## Finding the thickness of a film with (100) faces that gives CaH2 (Pnma) a chosen ionisation energy

At which thickness of a film with (100) faces does the ionisation energy of CaH2 (Pnma) reach 5.498 eV, within 0.007 eV? Calculations with PBE in Quantum ESPRESSO answer this. The possible settings are 5.9, 8.9, 11.8 and 14.8 Å. Values between them were not calculated.

The search starts at 8.9 Å. This gives 5.432 eV.

This lies below the target. To find the direction, a run at 14.8 Å follows. It yields 5.354 eV.

The step went the wrong way. At 5.9 Å, on the other side, the value is 5.501 eV.

This is within the tolerance, and the search ended.